I looked for the biaxial strain in the (001) plane that gives Te (Pm-3m) a density of 6.82 g/cm³, allowing 0.01 g/cm³ either way. The calculations use PBEsol in GPAW 26.7.0. The available runs cover -3.6, -2.4, -1.2 and 0 % and nothing in between.

The first run, at -2.4 %, gives 7.02 g/cm³.

At this point the value was too high, and it is known that stretching a crystal usually lowers its density. Following that, I tried -1.2 %, which gave 6.93 g/cm³.

A linear estimate gives about +0.3 %. The nearest available setting is 0 %, and there the value is 6.82 g/cm³.

This result meets the target within the tolerance, and three runs were enough.